We search for the pressure that brings the lattice parameter a of CaZn2As2 (P-3m1) to 4.0357 Å, with a tolerance of 0.0040 Å. Each run uses PET-OMAD-S+D3(BJ) in UPET. The calculations can be set up for the following settings and no others: 0, 2, 4 and 6 GPa.

A first run at 6 GPa returns 3.9818 Å.

It is known that pressure usually shortens the lattice parameters. The value so far is too low, so the next run uses 2 GPa, with a result of 4.0347 Å.

This meets the target of 4.0357 Å within the tolerance, and the search stops.